For LiGeBO4 (I-4), we want the biaxial strain in the (001) plane at which its band gap equals 6.683 eV within 0.005 eV. Runs with HSE06@PBE in GPAW settle this. We took the crystal structures as relaxed beforehand with PBEsol. Calculations were possible only at -2.4, -1.2, 0, +1.2 and +2.4 %.

Starting with 0 %, we get 6.672 eV. Since the value is too low and one run leaves the direction open, we add a run at -1.2 %, giving 6.699 eV. The search ends without a match. The target of 6.683 eV falls between the results for the neighbouring settings -1.2 % and 0 %, but both miss it by more than the tolerance. Of the two, 0 % comes closest with 6.672 eV, and a straight line between them meets the target at about -0.5 %.